The target is a strain normal to the plane of 0.663 % for Zr2HfGeO8 (I-4), with a tolerance of 0.070 %. We vary the biaxial strain in the (001) plane and calculate each setting with PBEsol in Quantum ESPRESSO 7.5. The choice is limited to -1, -0.5, +0.5 and +1 %. Runs at other settings are not possible.

A first run at +1 % yields −0.657 %. The result so far is too low, and a crystal that is stretched in a plane usually gets thinner across it. On that basis the search continues with −0.5 %, which returns 0.347 %.

The last two points, joined by a straight line, suggest about −0.97 %. We take the nearest available setting, −1 %, which gives 0.705 %. This meets the target of 0.663 % within the tolerance, so no further runs are needed.

All runs from this section are summarised below, listed in the order in which they were done.

```
strain (%)  normal strain (%)
1                      −0.657
−0.5                    0.347
−1                      0.705
```